Calculations with MACE-MPA-0 in MACE are used to find the strain along [010] under uniaxial stress at which the transverse strain of TiPt3Si3Ge (Pm) equals 0.70 % to within 0.07 %. Calculations are restricted to the settings -2, -1, +1 and +2 %.

A first run at -1 % gives a value of 0.36 %.

The result so far is too low, and a crystal that is stretched in one direction usually shrinks across it. On that basis the search continues with -2 %, which returns 0.72 %.

This is within tolerance of the target, and the search ends.